Among 11 crystals of two elements, one with an elastic constant C11 of 121.3 GPa, within 20.0 GPa, was sought. Each candidate was calculated in turn with PBEsol in Quantum ESPRESSO.

For each candidate, the mean nearest-neighbour distance from earlier calculations is given here.

| candidate | mean nearest-neighbour distance (Å) |
|---|---|
| CaTe (rock salt) | 3.1460 |
| CdS (rock salt) | 2.7025 |
| CdF2 (fluorite) | 2.3299 |
| TiNb2 (CdI2 type) | 2.7752 |
| Al2Co (CdI2 type) | 2.4282 |
| TaMo (P4/nmm) | 2.7428 |
| Ca3Ga (Fm-3m) | 3.3556 |
| SrB6 (Pm-3m) | 1.8874 |
| K2S (antifluorite) | 3.1651 |
| BaSi2 (P4_332) | 2.7363 |
| Cu2C (antifluorite) | 2.1266 |

The choice of the next candidate was guided by earlier results for crystals of two elements: in these, a larger mean nearest-neighbour distance was mostly found together with a lower elastic constant C11.

The search began with TaMo, whose elastic constant C11 came out as 417.0 GPa. This was too high, so a crystal with a larger mean nearest-neighbour distance came next: Ca3Ga, with a mean nearest-neighbour distance of 3.3556 Å. It gave 34.0 GPa. A straight line through the last two results put the target at a mean nearest-neighbour distance of about 3.2159 Å. Of the crystals left, K2S came nearest (3.1651 Å), and it gave 36.8 GPa. The value fell short of the target, so the search moved to a smaller mean nearest-neighbour distance, taking TiNb2 (2.7752 Å). It gave 208.3 GPa. From the last two results, a straight line pointed to a mean nearest-neighbour distance of about 2.9730 Å. The remaining crystal closest to this was CaTe, with 3.1460 Å. Its result was 94.6 GPa. The search ended without a match. Based on the results obtained and the rule that guided the search, the wanted crystal was expected to have a mean nearest-neighbour distance between 2.7752 Å and 3.1460 Å, but none of the untried candidates fell in that range. The closest result was that of CaTe, at 94.6 GPa.